The task is to find which of 10 crystals that contain tellurium has a minimum direct gap of 1.95 eV, within 0.07 eV. The minimum direct gap is computed with LDA in ABINIT, one candidate at a time. The structures used here were first relaxed with r2SCAN. The tabulated values were then calculated on those fixed structures.

For each candidate the mean atomic mass is known in advance. The values are as follows.

| candidate | mean atomic mass (u) |
|---|---|
| ZrTeO (P4/nmm) | 78.3 |
| PbTe (rock salt) | 167.4 |
| TlAgTe (Pnma) | 146.6 |
| GeTe (R3m) | 100.1 |
| GeTe (rock salt) | 100.1 |
| Sr2TeSe (R-3m) | 95.5 |
| K2TeOF4 (Cmcm) | 37.2 |
| K2Te (antifluorite) | 68.6 |
| Mg2TeSe (R-3m) | 63.8 |
| Pb3Te2Se (P-3m1) | 159.3 |

Earlier results for crystals that contain tellurium show that those with a higher mean atomic mass mostly have a smaller minimum direct gap. We use this to guide the choice of the next candidate.

1. Starting with Pb3Te2Se, we obtain 0.58 eV.
2. To bring the value up toward the target, we try a lower mean atomic mass. GeTe (rock salt), at 100.1 u, gives 0.35 eV.
3. The result for GeTe (rock salt) moved away from the target, against the rule of thumb, so mean atomic mass is not all that counts. The search continues. To bring the value up toward the target, we try a lower mean atomic mass. K2TeOF4, at 37.2 u, gives 4.76 eV.
4. The last two results, joined by a straight line, indicate a mean atomic mass of about 77.3 u. The next candidate is therefore ZrTeO, whose mean atomic mass of 78.3 u is closest, and the calculation gives 0.86 eV.
5. A straight line through the last two results suggests a mean atomic mass near 66.8 u. K2Te, at 68.6 u, is the nearest remaining candidate and yields 1.99 eV.

That meets the requirement, and this crystal is the one the search was after. The search took five runs.